## Screening crystals that contain bismuth by formation energy

Which crystal, of 12 crystals that contain bismuth, reaches a formation energy of −0.968 eV/atom, within 0.090 eV/atom? Candidates are calculated singly with SevenNet-0 in SevenNet 0.13.0.

For every candidate the mean atomic mass is known in advance:

```
candidate              mean atomic mass (u)
BiSb (R3m)                           165.37
TaBiO4 (I4_1/amd)                     75.65
Rb2Al2Bi2O7 (P-3m1)                   58.07
Sn3Bi2 (Pn-3m)                       154.82
TaPb2BiO6 (P4/mmm)                    90.03
PtSnBi2O6 (R-3)                       82.77
TaBiO4 (I4_1/a)                       75.65
CsK3Ag2Bi2 (Pm)                      110.49
VMnBi2 (P-3m1)                       130.96
Bi2IBrO2 (Pmn2_1)                    109.46
ZrCoBi (half-Heusler)                119.71
Sr2ScBiO6 (P4/mmm)                    52.52
```

The choice is guided by earlier results for crystals that contain bismuth: where the mean atomic mass is higher, the formation energy is mostly higher as well.

1. The first candidate is CsK3Ag2Bi2, with a formation energy of −0.350 eV/atom.
2. That is too high, so the next candidate has a lower mean atomic mass: TaPb2BiO6, at 90.03 u. It gives −1.555 eV/atom.
3. Linear estimate: a mean atomic mass of about 100.00 u. Nearest remaining candidate: Bi2IBrO2, at 109.46 u. Result: −1.038 eV/atom.

Bi2IBrO2 meets the target with −1.038 eV/atom, after three runs.